The mean nearest-neighbour distance of Sr2CeWS6 (P4/mmm) is to reach 2.576 Å within 0.003 Å. The pressure needed is found by calculations with PBEsol in GPAW. The available settings are limited to 0, 2, 4 and 8 GPa.

At 0 GPa the value is 2.634 Å. 4 GPa comes next, because the value is too high and pressure usually brings the atoms closer together. It yields 2.608 Å. A straight line through the last two runs reaches the target at about 8.9 GPa. The nearest available setting, 8 GPa, gives 2.576 Å. That matches 2.576 Å within tolerance, and the search stops here, after three runs.